**Selecting from crystals of space group P4/mmm that contain cobalt by Sommerfeld coefficient**

We search among 10 crystals of space group P4/mmm that contain cobalt for one with a Sommerfeld coefficient of 11.6 mJ/(K²·mol of atoms) within 0.1 mJ/(K²·mol of atoms), computing one candidate at a time with PBEsol+DMFT in w2dynamics. We take the crystal structures as relaxed with r2SCAN and do not relax them again. DMFT describes the paramagnet at 600 K. The table below lists the quasiparticle mass enhancement of each candidate from earlier calculations.

| candidate | mass enhancement |
|---|---|
| AlCo5Si4 | 1.49 |
| LuGa5Co | 1.10 |
| Al4GaCo5 | 1.42 |
| HfVCo2 | 2.28 |
| TiAlCo2 | 1.57 |
| TiAl5Co | 1.15 |
| CoCuSn4 | 1.22 |
| CoW | 1.28 |
| ZnCo2Si | 1.43 |
| CdCo2Si | 1.49 |

Earlier results indicate that, among crystals of space group P4/mmm that contain cobalt, the Sommerfeld coefficient is mostly larger when the quasiparticle mass enhancement is larger. We let this guide the search. The search opens with CoW. Its Sommerfeld coefficient is 1.6 mJ/(K²·mol of atoms). This is too low, so we take a crystal with a larger quasiparticle mass enhancement next: TiAlCo2, whose quasiparticle mass enhancement is 1.57. It gives 3.3 mJ/(K²·mol of atoms). The result lies below the target. We move to a larger quasiparticle mass enhancement and choose HfVCo2 (2.28), which yields 11.6 mJ/(K²·mol of atoms). With its value inside the tolerance around the target of 11.6 mJ/(K²·mol of atoms), this crystal completes the search after three runs.